A search was undertaken among 11 crystals that contain nitrogen for a transverse speed of sound of 3.06 km/s, within 0.09 km/s. Candidates are treated individually, with MACE-MPA-0 in MACE. The known values of mean atomic mass for the candidates are collected in the table below.

```
candidate          mean atomic mass (u)
Ta2NbN3 (Imm2)                     82.8
Al3Ga3As5N (Pmm2)                  56.6
YAl3P3N (Cm)                       34.6
Ti2Nb2CN (Pm)                      51.3
ZrNb3C2N2 (Pm)                     52.7
Sc4InN5 (I4/m)                     36.5
HfTiTaN3 (P-3m1)                   74.9
ScAlB2N4 (P1)                      18.7
GaIn4Sb4N (Cm)                    103.0
Hf2MoN3 (I4/mmm)                   82.5
In3SbN2 (Imm2)                     82.4
```

The choice among the candidates draws on earlier results for crystals that contain nitrogen, in which those with a higher mean atomic mass mostly have a lower transverse speed of sound.

1. The search started from ScAlB2N4, for which the calculated transverse speed of sound is 4.20 km/s.
2. The last result is too high, so a crystal with a higher mean atomic mass was taken next: Ti2Nb2CN, with a mean atomic mass of 51.3 u. It gave 3.74 km/s.
3. Joining the last two results by a straight line gives a mean atomic mass of about 99.5 u for the target. Among those left, GaIn4Sb4N (103.0 u) is nearest, and its result was 1.80 km/s.
4. A linear estimate from the last two results suggests a mean atomic mass of roughly 69.4 u. The closest remaining candidate is HfTiTaN3, with 74.9 u, whose calculation yielded 3.06 km/s.

The search ends with HfTiTaN3, whose value of 3.06 km/s satisfies the target of 3.06 km/s. In total, four runs were required.